At which biaxial strain in the (001) plane does V2ZnO6 (C2) have an effective hole mass of 2.287 mₑ, to within 0.004 mₑ? Calculations with r2SCAN in the unnamed code are used to answer this. Relaxation of the structures had been done with PBEsol before this step. At present, the calculations can be carried out at 0, +0.75, +1.5 and +2.25 % only.

At 0 %, the first result is 2.479 mₑ.

Starting from an end setting gave a result that is too high. The search therefore proceeds in the one direction left open, to +1.5 %, where the result is 2.289 mₑ. This lies within the tolerance, so the search ends here.